# Ta (bcc): product of resistivity and mean free path against pressure

The pressure giving Ta (bcc) a product of resistivity and mean free path of 4.067 ×10⁻¹⁶ Ω m² (within 0.020 ×10⁻¹⁶ Ω m²) is sought. Each run uses PBE in VASP. Runs are available only at 0, 5, 10 and 20 GPa.

The first calculation, at 20 GPa, gives 3.942 ×10⁻¹⁶ Ω m². Result of the first run is below the target. That run already sat at the limit of the range, so the search can only move one way. 5 GPa gives 4.168 ×10⁻¹⁶ Ω m². Estimate by straight line: 11.7 GPa. Next run at 10 GPa: 4.079 ×10⁻¹⁶ Ω m². The result is close enough to 4.067 ×10⁻¹⁶ Ω m². Search ends.